**Dependence of the ionisation energy of ZnS (zinc blende) on thickness of a film with (110) faces**

Calculations with HSE06@PBE, performed in GPAW, were used to establish at which thickness of a film with (110) faces the ionisation energy of ZnS (zinc blende) came to 6.931 eV within a tolerance of 0.005 eV. The crystal structures had been relaxed beforehand with PBE. The calculations were restricted to 3.9, 7.7, 11.6 and 15.4 Å, and no other settings were available.

The initial setting was 3.9 Å, for which 6.992 eV was obtained.

Because the opening run sat at an extreme of the range and its result exceeded the target, the search continued from the one side left open. Setting 11.6 Å was tried next and yielded 6.904 eV.

The results at 3.9 Å and 11.6 Å bracketed the target. A run at 7.7 Å, which lay between them, gave 6.929 eV.

This value satisfied the tolerance set for the target, and the search finished after three runs in total.